### Setting the density of Mn3Ga (Cu3Au type) by share of Ga replaced by Al

The aim here is to find the share of Ga replaced by Al at which Mn3Ga (Cu3Au type) has a density of 7.85 g/cm³, give or take 0.08 g/cm³. Each run uses PBEsol in VASP 6.6.1. For this, the options are 0, 25, 50, 75 and 100 %, with nothing outside that list.

At 100 %, the first result is 6.87 g/cm³. Run one used an extreme setting, and its value was too low. That leaves settings on one side only, and 50 % comes next, giving 7.85 g/cm³. That is within tolerance of the target, so the search stops here after two runs.